Problem: at which share of Zn replaced by Mg does the shear modulus of Zn2SnO4 (spinel) reach 65 GPa, to within 1 GPa? We answer this with r2SCAN+D3(BJ)-ATM calculations in the unnamed plane-wave code. Keep in mind that calculations are available only at 0, 25, 50, 75 and 100 %, so the answer has to be one of these settings.

The calculation at 25 % comes out at 58 GPa. The result falls short of the target. A second point is needed to see the trend, and at 50 % we find 63 GPa. Since the last step helped but did not reach the target, we push on to 75 % and get 68 GPa. There is no setting that works. The target of 65 GPa falls between the results of the neighbouring settings 50 % and 75 %, and neither result is close enough. We take 50 %, the closer of the two, which gives 63 GPa. Connecting the two results with a straight line, the target is reached at about 60 %.